**Searching among crystals of space group Cm for a prescribed formation energy**

To identify, among 14 crystals of space group Cm, a crystal with a formation energy of -2.9697 eV/atom to within 0.1000 eV/atom, SevenNet-0+D3(BJ) calculations in SevenNet are carried out for one candidate after another. For each candidate the mean nearest-neighbour distance has been computed before, and the results are set out here.

```json
[
  {"candidate": "TaInBiSbO8", "mean nearest-neighbour distance (Å)": 2.0158},
  {"candidate": "MgZn3O4", "mean nearest-neighbour distance (Å)": 1.9791},
  {"candidate": "Sc2Sb2Te3Se3", "mean nearest-neighbour distance (Å)": 2.7756},
  {"candidate": "Bi4TeSe5", "mean nearest-neighbour distance (Å)": 2.9140},
  {"candidate": "ScGaO3", "mean nearest-neighbour distance (Å)": 1.9500},
  {"candidate": "Sc2SiGeO7", "mean nearest-neighbour distance (Å)": 1.7565},
  {"candidate": "W2MoSe3S3", "mean nearest-neighbour distance (Å)": 2.4424},
  {"candidate": "Sc2TiSiO7", "mean nearest-neighbour distance (Å)": 1.7827},
  {"candidate": "Cs2Cu2Br3Cl3", "mean nearest-neighbour distance (Å)": 2.6792},
  {"candidate": "TaNbAl2O8", "mean nearest-neighbour distance (Å)": 1.8739},
  {"candidate": "Bi2TeSe2", "mean nearest-neighbour distance (Å)": 2.9366},
  {"candidate": "AlIn2PN2", "mean nearest-neighbour distance (Å)": 2.0789},
  {"candidate": "Ge4SN4O", "mean nearest-neighbour distance (Å)": 1.8535},
  {"candidate": "Sb4Te3Se3", "mean nearest-neighbour distance (Å)": 2.8910}
]
```

The choice is guided by earlier results for crystals of space group Cm, in which the formation energy is mostly higher where the mean nearest-neighbour distance is larger.

We begin with ScGaO3, which gives -2.7301 eV/atom.

The next candidate, TaNbAl2O8, has a smaller mean nearest-neighbour distance, namely 1.8739 Å, since the last result was too high. Its value is -2.9011 eV/atom.

This is the crystal that was looked for, and no further candidates need be examined.